## Tuning the strain normal to the plane of AlInSbP (R3m) through the biaxial strain in the (0001) plane

The strain normal to the plane of AlInSbP (R3m) should come to 0.7 %, within 0.1 %. The question is which biaxial strain in the (0001) plane achieves this, and PBEsol calculations in VASP settle it. The calculations could be run only at -2.4, -1.2, +1.2 and +2.4 %.

We start at −2.4 %. The result is 1.6 %. The result is too high. Basic physics says that a crystal that is stretched in a plane usually gets thinner across it. This makes −1.2 % the sensible next setting. It returns 0.8 %. That is within the tolerance, so the search ends here.